**Determination of the pressure that sets the lattice parameter a of HfTi2TaSi4 (Pmmm)**

The task is to find the pressure at which the lattice parameter a of HfTi2TaSi4 (Pmmm) reaches 3.5444 Å, within 0.0040 Å. This is determined by calculations with PBEsol in VASP. Settings other than 0, 3, 6 and 12 GPa cannot be run.

Run 1 at 3 GPa gives 3.5991 Å. So far the value is too high. It is known that pressure usually shortens the lattice parameters. The next setting is therefore 12 GPa, which gives 3.5427 Å. This meets the target of 3.5444 Å within the tolerance, and the search stops here. For exactly 3.5444 Å, interpolation between the runs gives a setting of about 11.73 GPa.